Task: find which of 11 crystals that contain molybdenum has an elastic constant C11 of 167.9 GPa within 3.0 GPa, calculating the elastic constant C11 with PBE+D3(BJ) in GPAW for one candidate at a time.

Mean nearest-neighbour distance for each candidate, from earlier calculations:

```
candidate	mean nearest-neighbour distance (Å)
MoS2 (P6_3/mmc)	2.3993
WMoTe2S2 (P-6m2)	2.5633
MoSeS (P6_3mc)	2.4436
WMo3S8 (P-6m2)	2.4014
MoSeS (P-3m1)	2.4437
WMoSe2S2 (P-6m2)	2.4688
MoTeSe (P-6m2)	2.6211
Mo3SnS8 (P-6m2)	2.4470
MoAsBr (R3m)	2.5657
WMoS4 (P-6m2)	2.4035
MoTeSe (P6_3mc)	2.5927
```

Guide: for crystals that contain molybdenum, earlier results show a lower elastic constant C11 mostly where the mean nearest-neighbour distance is larger.

1. The first run, for MoS2, gives 230.9 GPa.
2. The result is too high. MoAsBr, with the larger mean nearest-neighbour distance of 2.5657 Å, follows and gives 161.5 GPa.
3. Linear estimate from the last two results: mean nearest-neighbour distance about 2.5504 Å. Closest remaining: WMoTe2S2 at 2.5633 Å, result 179.3 GPa.

The search closes without a find. Between 2.5633 Å and 2.5657 Å, where the results and the guiding rule put the mean nearest-neighbour distance of the wanted crystal, there is no untried candidate. Of all results, the one for MoAsBr came closest, at 161.5 GPa.